Finding the biaxial strain in the (0001) plane that gives Ge2Sb2Te5 (P-3m1) a wanted minimum direct gap

At which biaxial strain in the (0001) plane does the minimum direct gap of Ge2Sb2Te5 (P-3m1) reach 0.235 eV, within 0.005 eV? We answer this with LDA calculations in FLEUR MaX-R8.1. The crystal structures were relaxed beforehand with another method, rVV10. Only the settings 0, +1, +2 and +3 % are available for runs.

The first run, at 0 %, gives 0.334 eV. The first result, taken at an end of the range, was too high. That leaves settings on one side only, so we go on with +2 %, which yields 0.263 eV. A straight line through the last two runs reaches the target at about +2.8 %. The nearest available setting is +3 %, which gives 0.233 eV. The result is within the tolerance, so no more runs are needed. The search took three runs.